## Dependence of the minimum direct gap of AlB3N4 (Imm2) on pressure

This section determines the pressure for which the minimum direct gap of AlB3N4 (Imm2) is 2.70 eV within 0.01 eV. All runs use PBE+D3(BJ) in VASP. Runs are available at 0, 1.5, 3 and 4.5 GPa and at no intermediate or further settings.

At 3 GPa, the first calculation gives 2.55 eV. The value is below the target, and the direction of change is not yet known, so a second run is done at 0 GPa, giving 2.70 eV. This is sufficiently close to the target of 2.70 eV, so the search ends after two runs.